### The band gap as a criterion for choosing among crystals of space group P-1

There are 15 crystals of space group P-1 to choose from. We look for one with a band gap of 0.99 eV, within 0.10 eV, calculating one candidate at a time with LDA in VASP. The crystal structures had been relaxed beforehand with a different method, r2SCAN.

The mean atomic mass of every candidate is already known. The table lists it.

| candidate | mean atomic mass (u) |
|---|---|
| Al2AgAu | 89.70 |
| Rb4SiO4 | 48.22 |
| V2GaInO8 | 34.53 |
| NbAlO4 | 30.65 |
| V2GaBiO8 | 42.38 |
| Sc8Al2GaInN12 | 31.93 |
| Ba2LaRuO6 | 61.06 |
| RuP3 | 48.50 |
| AlCu | 45.26 |
| NbBiO4 | 60.98 |
| NbAsO4 | 38.64 |
| TiTa8NbMo2 | 148.36 |
| TiWMoSnS8 | 58.57 |
| WSnTe2Se2 | 119.28 |
| LiGaMo2O8 | 33.05 |

Among crystals of space group P-1, a higher mean atomic mass has in earlier results mostly gone together with a smaller band gap. The search draws on this tendency. The first candidate is V2GaBiO8. Its band gap comes out as 1.82 eV. This is too high, so a crystal with a higher mean atomic mass comes next. It is Ba2LaRuO6, with a mean atomic mass of 61.06 u, and it gives 0.00 eV. A straight line through the last two results puts the target at a mean atomic mass of about 50.90 u. Among the remaining candidates, RuP3 comes nearest with 48.50 u, and it gives 0.93 eV. The tolerance is satisfied. The search ends with this crystal.